The aim is to identify, among 14 crystals of the CsCl type, a crystal whose bulk modulus is 226 GPa within 7 GPa. Calculations with rev-vdW-DF2 in CP2K are performed on one candidate at a time. Previous calculations have established the mean nearest-neighbour distance of each candidate, and these values are summarized in the table.

```
candidate  mean nearest-neighbour distance (Å)
GaRu                                     2.622
TiOs                                     2.669
LuZn                                     2.999
RuSi                                     2.547
ScCd                                     3.048
YZn                                      3.082
ScZn                                     2.886
ScCu                                     2.803
ScAl                                     2.916
HfOs                                     2.800
ScPt                                     2.843
AlRu                                     2.601
TaW                                      2.794
AlIr                                     2.606
```

Prior results for crystals of the CsCl type suggest that the bulk modulus is mostly lower where the mean nearest-neighbour distance is larger, and the search makes use of this relation. Starting with ScPt, the calculated bulk modulus amounts to 145 GPa. This result is too low, so a crystal with a smaller mean nearest-neighbour distance is taken next: TiOs, whose mean nearest-neighbour distance is 2.669 Å. It gives 256 GPa. The value lies above the target. The next candidate is therefore TaW, with a larger mean nearest-neighbour distance of 2.794 Å, and its calculation yields 252 GPa. This result is too high, so a crystal with a larger mean nearest-neighbour distance is taken next: ScCu, whose mean nearest-neighbour distance is 2.803 Å. It gives 94 GPa. The value lies below the target. The next candidate is therefore HfOs, with a smaller mean nearest-neighbour distance of 2.800 Å, and its calculation yields 230 GPa. This crystal thus satisfies the condition of the search, which ends here.